To identify which of 12 crystals of space group P4/mmm had a Young's modulus of 234.01 GPa within 10.00 GPa, the candidates were calculated individually with r2SCAN in VASP.

Earlier calculations had already provided the mean nearest-neighbour distance for each candidate, as shown below.

| candidate | mean nearest-neighbour distance (Å) |
|---|---|
| Sn3PbSe2S2 | 2.98 |
| TiSF2 | 2.04 |
| CaTaNO2 | 2.16 |
| LaPt2Sn | 3.04 |
| TiMoN2 | 2.14 |
| Sn3PbSe3S | 3.00 |
| HfTaC2 | 2.26 |
| ZrAl | 2.99 |
| Pt2SeS | 2.57 |
| HgPd | 2.87 |
| KLaSn2O6 | 2.19 |
| CdCo2Si | 2.43 |

Earlier work on crystals of space group P4/mmm had shown a general tendency for a larger mean nearest-neighbour distance to accompany a lower Young's modulus, and the search followed this tendency. Starting with CaTaNO2, the calculation gave 321.62 GPa. As the value exceeded the target, the next candidate was HfTaC2, whose mean nearest-neighbour distance was larger at 2.26 Å. The result was 534.53 GPa. The outcome for HfTaC2 did not follow the rule of thumb, showing that the mean nearest-neighbour distance was only a partial guide, and the search continued. Being too high, the result led to the choice of LaPt2Sn, a crystal with a larger mean nearest-neighbour distance of 3.04 Å, which yielded 61.28 GPa. A straight line through the last two results put the target at a mean nearest-neighbour distance of about 2.76 Å. Of the candidates left, HgPd came nearest, at 2.87 Å, and it gave 90.85 GPa. Being too low, the result led to the choice of CdCo2Si, a crystal with a smaller mean nearest-neighbour distance of 2.43 Å, which yielded 229.04 GPa. This crystal matched the target of 234.01 GPa, and the search ended after five runs.